Our target is a substitution energy of 1.035 eV, within 0.070 eV, among 9 aluminium-doped crystals that contain silicon. Candidates are calculated one at a time with PBEsol in VASP 6.6.1.

For reference, the table below lists the change in volume per atom of each candidate, taken from earlier calculations.

```json
[
  {"candidate": "Si3Ge2SnN8", "crystal structure": "Pm", "defect": "Al-doped, cell of 28 atoms", "change in volume (%)": 0.44},
  {"candidate": "Si3N4", "crystal structure": "I-43d", "defect": "Al-doped, cell of 28 atoms", "change in volume (%)": 1.51},
  {"candidate": "SiPbC2", "crystal structure": "P3m1", "defect": "Al-doped, cell of 36 atoms", "change in volume (%)": 0.62},
  {"candidate": "Li2SiO3", "crystal structure": "Cmc2_1", "defect": "Al-doped, cell of 36 atoms", "change in volume (%)": 1.02},
  {"candidate": "Si6GeC5", "crystal structure": "Pmm2", "defect": "Al-doped, cell of 48 atoms", "change in volume (%)": 0.79},
  {"candidate": "SrGaSiH", "crystal structure": "P3m1", "defect": "Al-doped, cell of 36 atoms", "change in volume (%)": 0.21},
  {"candidate": "CoSi", "crystal structure": "P2_13", "defect": "Al-doped, cell of 32 atoms", "change in volume (%)": 0.67},
  {"candidate": "Pt2Si", "crystal structure": "I4/mmm", "defect": "Al-doped, cell of 24 atoms", "change in volume (%)": 0.27},
  {"candidate": "NiPd2PtSi2", "crystal structure": "P-4m2", "defect": "Al-doped, cell of 24 atoms", "change in volume (%)": 0.71}
]
```

Among aluminium-doped crystals that contain silicon, a larger change in volume per atom has mostly gone together with a higher substitution energy in earlier results. This trend guides which candidate we try next.

For Al-doped Li2SiO3, the first candidate, we obtain 2.721 eV.

The result exceeds the target, which points to a smaller change in volume per atom. We therefore take Al-doped Si3Ge2SnN8 (0.44 %) and obtain −1.102 eV.

Drawing a straight line through the last two points, we expect the target at a change in volume per atom of roughly 0.76 %. Al-doped Si6GeC5, at 0.79 %, is the nearest of those remaining and gives 0.056 eV.

None of the candidates left untried has a change in volume per atom between 0.79 % and 1.02 %, which is where the results and the search rule place the crystal we want. We therefore close the search without a match. Of all the crystals computed, Al-doped Si6GeC5 came nearest, at 0.056 eV.